## SnS2 (CdI2 type): finding the number of layers that gives a chosen minimum direct gap

At what number of layers does the minimum direct gap of SnS2 (CdI2 type) reach 1.675 eV, within 0.003 eV? Calculations with optB88-vdW in SIESTA answer this question. A separate relaxation with PBE+D3(BJ) supplied the crystal structures. Runs are possible at 1, 2, 3 and 4 layers and at no other setting.

A first calculation at 4 layers gives 1.634 eV. The opening run sat at one end of the range of settings. Its value is too low. This leaves only the settings on one side. The search continues with 3 layers, which yields 1.674 eV. This meets the target of 1.675 eV within the tolerance. The search stops after two runs.